For CdTe (zinc blende), we search for the pressure that brings the band gap to 0.88 eV. A result within 0.02 eV counts as a match. The method is PBE, and the program is Quantum ESPRESSO. Only the following settings are possible for the runs: 0, 1.5, 3 and 4.5 GPa.

We start at 3 GPa. The result is 0.80 eV. This is too low. One run does not show which way to go. So we make a second run at 4.5 GPa. It gives 0.88 eV. This result is within the tolerance. The search took two runs in total.